This memo tracks a search over 17 crystals that contain magnesium. Target minimum direct gap: 2.30 eV, within 0.20 eV. Runs use rev-vdW-DF2 in CP2K, one crystal at a time. Mean nearest-neighbour distance for each candidate, known from earlier calculations:

| candidate | mean nearest-neighbour distance (Å) |
|---|---|
| Mg3ZnS4 (R-3m) | 2.60 |
| MgF2 (fluorite) | 2.15 |
| SrMg2Sb2 (P-3m1) | 3.00 |
| Mg3HgSe4 (P-43m) | 2.62 |
| MgH2O2 (P-3m1) | 1.21 |
| CaMg2Sb2 (P-3m1) | 2.96 |
| BaMg2Sb2 (P-3m1) | 3.05 |
| Mg2SbN3 (Cmc2_1) | 2.04 |
| MgH2 (rutile) | 1.94 |
| Mg2SnO4 (Imma) | 2.05 |
| Mg2SiSnAs4 (I-4) | 2.49 |
| CaMgC2O6 (R-3) | 1.49 |
| Mg4Se3S (P-43m) | 2.54 |
| MgCO3 (R-3c) | 1.47 |
| MgHgTe2 (P3m1) | 2.85 |
| MgSiP2 (I-42d) | 2.33 |
| Mg3PbSe4 (P-43m) | 2.68 |

In earlier results for crystals that contain magnesium, mean nearest-neighbour distance and minimum direct gap mostly move in opposite directions. A larger mean nearest-neighbour distance points to a smaller minimum direct gap. The next candidate is picked on that basis.

First candidate: MgSiP2. Its minimum direct gap is 1.41 eV. The result is below target. We move to a smaller mean nearest-neighbour distance and pick Mg2SnO4 (2.05 Å). Result: 2.25 eV. The target was 2.30 eV. This crystal meets it, so the search stops.